The task was to find a crystal with a volume per atom of 11.962 Å³, within 0.700 Å³, among 14 crystals of three elements. Calculations used PBE in Quantum ESPRESSO 7.5, one crystal after another.

The table below lists the known mean atomic mass of each candidate.

| candidate | structure | mean atomic mass (u) |
|---|---|---|
| Ta2VN3 | P-6 | 75.81 |
| Sc2CN | R-3m | 28.98 |
| VCrO4 | Cmcm | 27.82 |
| B3AsN2 | C2/m | 22.56 |
| GePb2Se3 | P-3m1 | 120.66 |
| Zr2NbGe6 | C222 | 79.01 |
| TiCuS2 | P-3m1 | 43.88 |
| YTiO3 | P6_3/mmc | 36.95 |
| Zn2GaSi | Heusler | 57.14 |
| HfSiO4 | Cmmm | 45.10 |
| HfSi3O8 | P-4 | 32.56 |
| CsLi2I3 | Immm | 87.92 |
| TaSbS2 | P-6m2 | 91.71 |
| NbMnP | Pnma | 59.61 |

Earlier results for crystals of three elements showed a pattern. Those with a higher mean atomic mass mostly had a larger volume per atom. This guided the choice.

The search began with Zr2NbGe6, which gave 17.645 Å³.

Too high. The next candidate needed a lower mean atomic mass. Zn2GaSi had 57.14 u and gave 16.774 Å³.

Above the target. A crystal with a lower mean atomic mass was needed. We took YTiO3 (36.95 u), which gave 12.931 Å³.

The linear estimate gave a mean atomic mass of about 31.86 u. HfSi3O8, at 32.56 u, was the nearest candidate left. Its result was 18.691 Å³.

Against the rule of thumb, HfSi3O8 took us further from the target. Clearly mean atomic mass was not the only factor. The search continued. Since the value exceeds the target, the next candidate should have a lower mean atomic mass. I chose B3AsN2 (22.56 u) and obtained 10.221 Å³.

A linear estimate placed the target at a mean atomic mass of about 24.62 u. Among the remaining crystals, VCrO4 was closest at 27.82 u. It came out at 11.836 Å³.

That was within the tolerance, so this crystal was the one sought. No more crystals were tried.